At what strain along [001] under uniaxial stress does the density of SiGe3 (C2/m) reach 4.574 g/cm³, to within 0.004 g/cm³? We answer this with calculations using Tersoff in LAMMPS. The runs are restricted to 0, +1, +2 and +3 %, and no other settings can be used.

The first calculation is made at 0 % and gives 4.656 g/cm³. Our value is too high. It is known that stretching a crystal usually lowers its density, so the search continues with +1 %. This gives 4.628 g/cm³. From a straight line through the two most recent points, the target lies near +2.9 %. At +3 %, the nearest available setting, the result is 4.573 g/cm³. This result is close enough to the target, so no further runs are needed.